Objective: identify which of 9 crystals of 5 elements has a band gap of 0.474 eV, within 0.070 eV. The band gap is calculated with PBEsol in Quantum ESPRESSO 7.5, one candidate at a time. Known formation energies of the candidates, from earlier calculations, are as follows.

| candidate | structure | formation energy (eV/atom) |
|---|---|---|
| AlGa2InAs2N2 | Pmm2 | -0.1840 |
| AlGa3In4As4P4 | P1 | -0.2777 |
| MgScGa3CdO8 | R3m | -2.2294 |
| Li3AlGa2S5O | Cm | -1.1853 |
| CsKNaAlH6 | F-43m | -0.2839 |
| Sc6Al3Ga2InN12 | P-1 | -1.3288 |
| SnH5CI3N2 | Amm2 | -0.4616 |
| In4Si2GeSnO14 | Cm | -1.9780 |
| AlGa2In2As3P2 | Cm | -0.3004 |

For crystals of 5 elements, earlier results show that those with a higher formation energy mostly have a smaller band gap. The next candidate is chosen on this basis.

Candidate 1: MgScGa3CdO8. Result: 2.418 eV.

To bring the value down, a crystal with a higher formation energy is taken: SnH5CI3N2, at -0.4616 eV/atom. Its result is 0.474 eV.

This is the crystal sought, and the search ends.